Selecting from crystals that contain sodium by elastic constant C33

Calculations with PBE in SIESTA, done for one candidate at a time, are used to find which of 12 crystals that contain sodium has an elastic constant C33 of 70.83 GPa, within 8.00 GPa. The table below lists the formation energy of each candidate, taken from earlier calculations.

| candidate | structure | formation energy (eV/atom) |
|---|---|---|
| NaSnP | P6_3mc | -0.3229 |
| NaZnP | P4/nmm | -0.4443 |
| NaLiNb2O4 | P-3m1 | -2.3691 |
| NaHgP | P4/nmm | -0.2450 |
| NaCdP | P6_3mc | -0.3004 |
| NaLuO2 | I4_1/amd | -2.8235 |
| NaLiBrCl | R3m | -1.9392 |
| Na2TaNbO6 | P4/mmm | -2.6338 |
| Na2Sn2O3 | R-3m | -1.3031 |
| Na4Mg2CS2 | P4/mmm | -0.2129 |
| NaHF2 | R-3m | -2.3672 |
| Na4PtO4 | I4/m | -1.2171 |

Among crystals that contain sodium, a higher formation energy has mostly gone with a lower elastic constant C33 in earlier results, and the search uses this as a guide.

A first calculation, for NaLuO2, yields an elastic constant C33 of 113.64 GPa. With the value above the target, NaLiNb2O4 is tried next for its higher formation energy of -2.3691 eV/atom. The result is 235.90 GPa. Against the rule of thumb, NaLiNb2O4 moved the result away from the target. Clearly the formation energy is not the only factor, and the search goes on. With the value above the target, Na2Sn2O3 is tried next for its higher formation energy of -1.3031 eV/atom. The result is 73.29 GPa. This is the crystal that was looked for, and the search ends here.